The target is a minimum direct gap of 2.31 eV for GaS (P6_3/mmc), with a tolerance of 0.04 eV. The number of layers is varied, and each setting is calculated with r2SCAN in VASP. Relaxation of the structures was done earlier, with PBE+D3(BJ). Only the values 1, 2, 3 and 4 layers can be sampled in the calculations.

We start at 2 layers. The result is 2.65 eV. The value is too high. With one run, the direction is not yet known. A second run at 3 layers gives 2.42 eV. The direction was right, but the step was too small. A run further on, at 4 layers, gives 2.31 eV. This value is close enough to the target. The search is complete after three runs.